Among 11 crystals of space group P2/m, we look for a shear modulus of 35.7 GPa, within 5.0 GPa. The shear modulus of each candidate is calculated in turn, with PET-OMat-S in UPET.

The following table gives the formation energy for each candidate, as obtained in earlier calculations.

| candidate | formation energy (eV/atom) |
|---|---|
| W3MoSi8 | −0.3711 |
| ScAl2InN4 | −0.9440 |
| AlCo3Ni4 | −0.1406 |
| Co3Ni4Pd | 0.0229 |
| HfV7N8 | −1.1189 |
| Al3WN4 | −0.7074 |
| AlCo2Ag3 | 0.1842 |
| MnWB8 | −0.1599 |
| Co2CuAg3 | 0.3546 |
| TiNi2WSi4 | −0.3279 |
| Ag2Au2Pt | −0.0576 |

For crystals of space group P2/m, earlier results give a useful rule: the formation energy and the shear modulus mostly move in opposite directions, so a higher formation energy points to a lower shear modulus. We let this guide the search. For MnWB8, our first candidate, the calculation gives 204.5 GPa. Since we are above the target, we move to a higher formation energy. The candidate is Co2CuAg3 (0.3546 eV/atom), and it gives 28.6 GPa. A straight line through the last two results puts the target at a formation energy of about 0.3338 eV/atom. Of the candidates left, AlCo2Ag3 comes nearest, with 0.1842 eV/atom, and it gives 32.8 GPa. The answer is AlCo2Ag3: its 32.8 GPa meets the target, and we needed three runs to find it.